**Matching a target maximum gap near the Fermi level within arsenic-doped crystals**

Among 10 arsenic-doped crystals we look for a crystal whose maximum gap near the Fermi level is 1.298 eV to within 0.090 eV. Each candidate is calculated separately with r2SCAN+D3(BJ)-ATM, using the unnamed code.

Values of distance to the site's neighbours, known from earlier calculations, are as follows for each candidate.

| candidate | crystal structure | defect | mean distance to neighbours (Å) |
|---|---|---|---|
| Sb2TeSe2 | R3m | As-doped, cell of 35 atoms | 2.91 |
| Mg2PN3 | Cmc2_1 | As-doped, cell of 36 atoms | 2.16 |
| ZnCdHgS3 | Cm | As-doped, cell of 36 atoms | 2.55 |
| MoSe2 | R3m | As-doped, −0.75% biaxial strain in the (0001) plane, cell of 36 atoms | 2.52 |
| Sc4C3 | I-43d | As-doped, cell of 28 atoms | 2.51 |
| CuPN2 | I-42d | As-doped, cell of 40 atoms | 1.79 |
| MgAl2O4 | Cmcm | As-doped, cell of 70 atoms | 2.26 |
| Mo3Se2S4 | – | As-doped, sheet, cell of 27 atoms | 2.53 |
| Cd3SeS2 | Cm | As-doped, cell of 36 atoms | 2.58 |
| Mo4Se3S5 | P3m1 | As-doped, cell of 36 atoms | 2.53 |

For arsenic-doped crystals, earlier results suggest that a larger distance to the site's neighbours usually comes with a smaller maximum gap near the Fermi level, so the choice follows that trend. The calculation for As-doped Mo4Se3S5, the first candidate, gives a maximum gap near the Fermi level of 0.396 eV. The result is below the target. The next candidate should have a smaller distance to the site's neighbours, and As-doped Mg2PN3 (distance to the site's neighbours 2.16 Å) gives 3.198 eV. From a linear estimate, the target corresponds to a distance to the site's neighbours of roughly 2.41 Å. We therefore calculate As-doped Sc4C3, whose distance to the site's neighbours of 2.51 Å is nearest to this, and obtain 0.430 eV. Since the value falls short of the target, we turn to a crystal with a smaller distance to the site's neighbours, As-doped MgAl2O4 (2.26 Å). Its result is 2.785 eV. Taken together, the results so far and the rule that guided the search place the wanted crystal at a distance to the site's neighbours between 2.26 Å and 2.51 Å. None of the untried candidates falls in that range, so the search ends without a match. The closest result was that of As-doped Sc4C3, at 0.430 eV.